At what pressure does the maximum zone-centre phonon frequency without LO shift of AlGa2InSb4 (Pmm2) come to 347.78 cm⁻¹? A result within 2.00 cm⁻¹ is accepted, and each run is made with r2SCAN in VASP 6.6.1. It is assumed that runs are possible at 0, 2, 4 and 6 GPa and at no other settings.

A first run is made at 0 GPa, and a value of 325.90 cm⁻¹ is obtained. A result that is too low was obtained at the extreme setting used first. Hence only the settings on the remaining side need be considered. With 2 GPa, the value 338.26 cm⁻¹ is found.

From a linear estimate based on the last two results, the target should be reached near 3.5 GPa. The run is therefore made at 4 GPa, the closest setting available, and 348.89 cm⁻¹ is obtained. This value is accepted, as it lies within the tolerance of the target.